**Finding the thickness of a film with (010) faces that gives KCSN (Pbcm) a chosen ionisation energy**

At which thickness of a film with (010) faces does the ionisation energy of KCSN (Pbcm) reach 6.185 eV, within 0.008 eV? This section answers the question with r2SCAN+rVV10 calculations in the unnamed code. The runs can only be made at the following settings: 6.6, 9.9, 13.1 and 16.4 Å.

A first calculation at 9.9 Å yields 6.206 eV. The result lies too high. One point alone does not show the trend, so we add a run at 13.1 Å, which yields 6.205 eV. Since the last step fell short of the target, we go on to 16.4 Å. The result is 6.186 eV. Since this is close enough to 6.185 eV, the search is complete.

The runs discussed above are gathered in the following table, listed in the order they were carried out.

| thickness (Å) | ionisation energy (eV) |
|---|---|
| 9.9 | 6.206 |
| 13.1 | 6.205 |
| 16.4 | 6.186 |